We have 9 aluminium vacancies in crystals that contain iridium and want the one whose defect formation energy is 1.410 eV, give or take 0.060 eV. Using PET-MAD-S 1.6 in UPET 0.3.1, we compute the defect formation energy candidate by candidate.

Earlier calculations give us the outward shift of the neighbours of every candidate, listed below.

<table>
<tr><th>candidate</th><th>crystal structure</th><th>defect</th><th>mean outward shift of neighbours (Å)</th></tr>
<tr><td>Al5Cu4Ir</td><td>P4/m</td><td>Al vacancy (8-fold site), cell of 29 atoms</td><td>-0.187</td></tr>
<tr><td>Al2RhIr</td><td>P4/mmm</td><td>Al vacancy, cell of 31 atoms</td><td>0.010</td></tr>
<tr><td>Al3Cu2Ir</td><td>Cmmm</td><td>Al vacancy (8-fold site), cell of 23 atoms</td><td>-0.056</td></tr>
<tr><td>AlIr</td><td>R-3m</td><td>Al vacancy, cell of 31 atoms</td><td>-0.040</td></tr>
<tr><td>Al4Ir2Ru2Mo</td><td>P3m1</td><td>Al vacancy (next to 1 Ir, 3 Mo and 6 Ru), cell of 35 atoms</td><td>-0.236</td></tr>
<tr><td>Sc4Al2CuIr</td><td>R-3m</td><td>Al vacancy, +0.5% biaxial strain in the (0001) plane, cell of 31 atoms</td><td>-0.106</td></tr>
<tr><td>AlCuIr</td><td>Pmmm</td><td>Al vacancy, cell of 23 atoms</td><td>-0.001</td></tr>
<tr><td>Al4CoIr</td><td>P4/mmm</td><td>Al vacancy, cell of 23 atoms</td><td>-0.048</td></tr>
<tr><td>AlIr3</td><td>Cu3Au type</td><td>Al vacancy, cell of 31 atoms</td><td>-0.039</td></tr>
</table>

For aluminium vacancies in crystals that contain iridium, earlier results suggest a simple rule: a larger outward shift of the neighbours mostly means a higher defect formation energy. We follow it here.

Starting with the Al vacancy in Al4CoIr, we get 2.202 eV.

Too high, so we move to a smaller outward shift of the neighbours and try the Al vacancy in Al3Cu2Ir (-0.056 Å), which gives 1.401 eV.

So this is the crystal we wanted, and the search ends here.